## Solution: tuning the density of Ca5As3H (P6_3/mcm) through the biaxial strain in the (0001) plane

Problem: at which biaxial strain in the (0001) plane does the density of Ca5As3H (P6_3/mcm) reach 3.475 g/cm³, within 0.009 g/cm³? I answer this with MACE-MPA-0+D3(BJ) calculations in MACE. The settings available to me are -2, -1, 0, +1 and +2 %, and nothing in between.

My first calculation is at −2 %, and the result is 3.609 g/cm³. The result is too high. I know that stretching a crystal usually lowers its density, so the next setting is −1 %. It gives 3.564 g/cm³. A straight line through the last two runs reaches the target at about +1.0 %. The nearest available setting is +1 %, which gives 3.472 g/cm³. I am now within the tolerance of the target and stop after three runs.

For reference, here are all the runs described above, in the order they were carried out.

| strain (%) | density (g/cm³) |
|---|---|
| −2 | 3.609 |
| −1 | 3.564 |
| 1 | 3.472 |